My goal was a transverse strain of -0.397 % for Si2GeN4 (Pm), within 0.080 %, by adjusting the strain along [100] under uniaxial stress. I did the calculations in VASP at the PBEsol level. Runs are possible only at -3, -1.5, +1.5 and +3 %.

My first run, at -3 %, gave 0.854 %. The value so far was too high. Since a crystal that is stretched in one direction usually shrinks across it, I knew which side to go to, and the next run at +1.5 % gave -0.422 %. This meets the target of -0.397 % within the tolerance, and I ended the search after two runs. From an interpolation between the runs, I'd put the point of exactly -0.397 % at roughly +1.41 %.